Among 12 sheets that contain sulfur, the search looks for a minimum direct gap of 1.14 eV, within 0.05 eV. Each candidate is calculated in turn with PBEsol in VASP. For each candidate, the mean nearest-neighbour distance from earlier calculations is as follows.

```
candidate,mean nearest-neighbour distance (Å)
Ge2Bi2S5,2.70
Pb3SO6,1.89
Zr2HfS6,2.54
HgBiSeS2,2.42
MgAl2S4,2.26
GaSnSbS4,2.63
CoPS4,2.09
BeAl2S4,2.23
Al4Te2SeS,2.50
CaAl2S4,2.29
AlGaP2S6,2.17
In2S3,2.47
```

Guide for sheets that contain sulfur, from earlier results: a larger mean nearest-neighbour distance mostly comes with a smaller minimum direct gap.

The search starts with AlGaP2S6, which gives 1.47 eV. That is too high, so a crystal with a larger mean nearest-neighbour distance is next: MgAl2S4, at 2.26 Å. It gives 2.17 eV. Against the rule of thumb, MgAl2S4 moved the result away from the target, so mean nearest-neighbour distance alone does not decide. The search continues. To bring the value down we choose a larger mean nearest-neighbour distance: GaSnSbS4 has 2.63 Å and gives 0.81 eV. A linear estimate gives a mean nearest-neighbour distance of about 2.54 Å. The closest remaining candidate is Zr2HfS6, at 2.54 Å, with 1.16 eV. Target met: Zr2HfS6 gives 1.16 eV, after four runs.